# Which pressure gives SiBr4 (P2_1/c) the right effective electron mass

So, for SiBr4 (P2_1/c): which pressure brings its effective electron mass to 0.995 mₑ, to within 0.020 mₑ? We'll work it out with PBEsol+D3(BJ), using GPAW. The atomic positions and cells were relaxed with r2SCAN+D3(BJ) first. The runs are limited to 0, 0.5, 1 and 1.5 GPa, with nothing in between.

First try: 0 GPa, which gives 1.388 mₑ. Here the first run already used the outermost setting and landed too high. With only one side left to try, we take 0.5 GPa, and the result is 1.143 mₑ. The linear estimate from the last two runs puts the target at about 0.80 GPa. At 1 GPa, the nearest option, we get 1.008 mₑ. That's within the tolerance of the target, so we can stop here.